## Search over biaxial strain in the (10-10) plane for the target mean nearest-neighbour distance of SiGe2Sn (R3m)

The aim here is to find the biaxial strain in the (10-10) plane at which SiGe2Sn (R3m) has a mean nearest-neighbour distance of 2.447 Å, to within 0.001 Å. The runs were done with PET-OMAD-S in UPET 0.3.1. Bear in mind that we can only look at -1, 0, +1 and +2 %, since those are the settings for which runs can be done here.

A first calculation at +1 % yields 2.466 Å.

The value so far is too high. Since stretching a crystal usually moves its atoms apart, the next setting to try is 0 %, which gives 2.458 Å.

A straight line through the last two runs reaches the target at about -1.4 %. The nearest available setting is -1 %, which gives 2.446 Å.

That meets the target within the tolerance, which ends the search after three runs.